Which of 8 bismuth-doped crystals has a change in volume per atom of 4.2 %, within 0.2 %? We calculate the change in volume per atom for one candidate at a time, using r2SCAN in the unnamed plane-wave code.

Earlier calculations give the distance to the site's neighbours for each candidate. They are listed in the table below.

```
candidate   crystal structure                      defect  mean distance to neighbours (Å)
Sc2S3                    Fddd  Bi-doped, cell of 40 atoms                            2.973
GaIn3GeTe5               Imm2  Bi-doped, cell of 30 atoms                            3.023
GaP               zinc blende  Bi-doped, cell of 32 atoms                            2.618
GeO2                     Pbcn  Bi-doped, cell of 24 atoms                            2.153
Si9Ge5                    R3m  Bi-doped, cell of 42 atoms                            2.691
ZnGeAs2                 I-42d  Bi-doped, cell of 32 atoms                            2.747
GeSnO4                   Cmmm  Bi-doped, cell of 24 atoms                            2.168
CdCu2GeS4              Pmn2_1  Bi-doped, cell of 32 atoms                            2.622
```

For bismuth-doped crystals, earlier results show that the distance to the site's neighbours and the change in volume per atom mostly move in opposite ways. So a larger distance to the site's neighbours points to a smaller change in volume per atom. I chose candidates with this in mind.

Our first candidate is Bi-doped GaIn3GeTe5, with a calculated change in volume per atom of 0.1 %.

That value is too low. We move to a smaller distance to the site's neighbours and take Bi-doped GaP, whose distance to the site's neighbours is 2.618 Å. The result is 2.9 %.

Since the result is too low, we look for a smaller distance to the site's neighbours. Bi-doped GeSnO4 has 2.168 Å. Its result is 6.8 %.

The closest result was Bi-doped GaP's, at 2.9 %. It is still outside the range where the wanted crystal should be. That range is 2.168 Å to 2.618 Å for the distance to the site's neighbours, based on the results so far and the search rule. No untried candidate falls inside it, so the search ends here.